Which of 9 crystals of space group Fm-3m has an elastic constant C11 of 22.1 GPa, within 2.0 GPa? The elastic constant C11 is calculated for one candidate at a time with PBEsol in GPAW 26.7.0.

The table lists the volume per atom of each candidate as obtained in earlier calculations.

```
candidate  volume per atom (Å³)
Cs2CrF6                    19.5
In2SnF6                    17.5
Cs2PtF6                    20.1
Cs2SnF6                    21.0
Cs2NiF6                    19.2
Cs2PdF6                    19.9
Li3Zn                      16.1
Rb2KScF6                   18.2
K2NaScF6                   15.1
```

Earlier results for crystals of space group Fm-3m show that those with a larger volume per atom mostly have a lower elastic constant C11, which guides the choice of candidates.

Starting with Cs2PtF6, the result is 25.1 GPa.

Too high, so the search turns to a larger volume per atom, choosing Cs2SnF6 (21.0 Å³), which gives 23.0 GPa.

This crystal meets the criterion, and the search concludes after two runs.